### Screening crystals of space group Cm by formation energy

Target: a formation energy of -1.223 eV/atom, give or take 0.040 eV/atom. Candidates: 13 crystals of space group Cm. Method: rev-vdW-DF2 in VASP 6.6.1, one crystal per run.

Here is the mean nearest-neighbour distance of each candidate, known from earlier calculations:

| candidate | mean nearest-neighbour distance (Å) |
|---|---|
| Sb4As2Te3Se | 2.743 |
| W4Se5S3 | 2.469 |
| Sn2SeS | 2.696 |
| Sn8Te5S3 | 2.776 |
| CdGe2SnO4 | 1.985 |
| Re2Mo2Se7S | 2.494 |
| Be2BrCl3 | 2.061 |
| MoSnSe2S2 | 2.507 |
| Nb2PdSe3S3 | 2.454 |
| ZnGe2SnO4 | 1.961 |
| TaMoSe4 | 2.563 |
| TiPtSe2S2 | 2.416 |
| Sn8TeO7 | 2.192 |

Earlier results on crystals of space group Cm link the two properties. Where the mean nearest-neighbour distance is larger, the formation energy is mostly higher as well, and this guides which candidate to try.

We start with Sb4As2Te3Se, which gives -0.068 eV/atom. Too high, so we go to a smaller mean nearest-neighbour distance: ZnGe2SnO4 (1.961 Å), which gives -1.249 eV/atom. That fits, so the search stops with this crystal after two runs.